At which biaxial strain in the (001) plane does the volume per atom of SiC (zinc blende) come to 10.39 Å³, within 0.01 Å³? This is found out here by a series of calculations with PBEsol, carried out in VASP 6.6.1. Calculations can be run only at the following settings: -0.5, 0, +0.5 and +1 %.

At 0 %, the first run gives 10.35 Å³.
So far the result is too low. It is known that stretching a crystal usually gives it more volume. Accordingly, +1 % is tried next, and 10.49 Å³ is obtained.
If a straight line is drawn through the last two results, the target is reached at about +0.29 %. The run is made at the nearest available setting, +0.5 %, and gives 10.42 Å³.
For the target of 10.39 Å³, the two neighbouring settings 0 % and +0.5 % bracket the value, but each misses it by more than the tolerance. The closest result is therefore taken: 10.42 Å³, obtained with +0.5 %. A linear estimate places the target at about +0.29 %.